Screening crystals that contain hafnium by formation energy

The search asks which of 10 crystals that contain hafnium has a formation energy of -0.60 eV/atom, within 0.09 eV/atom. The formation energy is calculated with PBE in VASP, one candidate at a time. Earlier calculations give the mean nearest-neighbour distance of each candidate, and these values are listed in the following table.

| candidate | structure | mean nearest-neighbour distance (Å) |
|---|---|---|
| ZrHfB4 | Immm | 2.0584 |
| HfSn2Pb3O9 | P4/mmm | 2.2321 |
| HfTa3Al2C2 | P3m1 | 2.3657 |
| MgHfTlAg | F-43m | 3.0064 |
| Ba2Hf4SnPbO12 | Pmm2 | 2.1642 |
| HfMoPbO6 | F-43m | 2.0431 |
| Zr3HfN4 | Cmmm | 2.2728 |
| HfFeO3 | R-3 | 2.0561 |
| Hf2CdAg | P4mm | 2.9893 |
| Hf8Al2C3N3 | P-3m1 | 2.3555 |

Among crystals that contain hafnium, earlier results indicate that a larger mean nearest-neighbour distance mostly goes with a higher formation energy, so the search was steered by the mean nearest-neighbour distance of each candidate.

Calculating HfSn2Pb3O9 first yields a formation energy of -1.76 eV/atom.

The result is too low. A crystal with a larger mean nearest-neighbour distance is chosen next, namely HfTa3Al2C2, with 2.3657 Å, and the calculation gives -0.61 eV/atom.

This crystal is therefore the one the search was looking for, found after two runs.